Selecting among crystals of space group P3m1 by maximum zone-centre phonon frequency without LO shift

Goal: a maximum zone-centre phonon frequency without LO shift of 275 cm⁻¹, within 20 cm⁻¹, among 9 crystals of space group P3m1. Candidates are calculated singly with PBE in VASP.

Earlier calculations give the mean nearest-neighbour distance of each candidate:

| candidate | mean nearest-neighbour distance (Å) |
|---|---|
| YAl2GaN4 | 1.9612 |
| SiSnP2 | 2.3538 |
| AlGa2Sb2As | 2.5890 |
| Al2GaSbAs2 | 2.5195 |
| ZrSi7C8 | 1.9171 |
| Zn3CdSe2S2 | 2.4428 |
| MgHgS2 | 2.5051 |
| AlBPN | 1.7769 |
| Hg2TeS | 2.6712 |

Among crystals of space group P3m1, a larger mean nearest-neighbour distance mostly goes with a lower maximum zone-centre phonon frequency without LO shift, as earlier results show. The search uses this to pick candidates.

We start with YAl2GaN4 and obtain 784 cm⁻¹. Too high, so we move to a larger mean nearest-neighbour distance. For AlGa2Sb2As, with 2.5890 Å, the result is 342 cm⁻¹. The result is too high. With a larger mean nearest-neighbour distance of 2.6712 Å, Hg2TeS is next and gives 220 cm⁻¹. The search ends without a match. From the results so far and the rule that guided the search, the wanted crystal should have a mean nearest-neighbour distance between 2.5890 Å and 2.6712 Å. None of the untried candidates falls in that range. The closest result is that of Hg2TeS, with 220 cm⁻¹.